Take Si5Ge2C3 (Imm2). We change its biaxial strain in the (001) plane until the volume per atom is 14.155 Å³, within 0.020 Å³. The calculations are PBEsol, done in GPAW. Nothing between the listed points is computed. The available settings are 0, +1, +2 and +3 %.

Start with 0 %. The value comes out at 13.819 Å³. Right now we are too low. From physics, stretching a crystal usually gives it more volume. So the next run should use +1 %. That run gives 13.980 Å³. The last two runs define a straight line. That line reaches the target around +2.1 %. So we go to +2 %, which gives 14.149 Å³. This is close enough to 14.155 Å³. We are done, after three runs.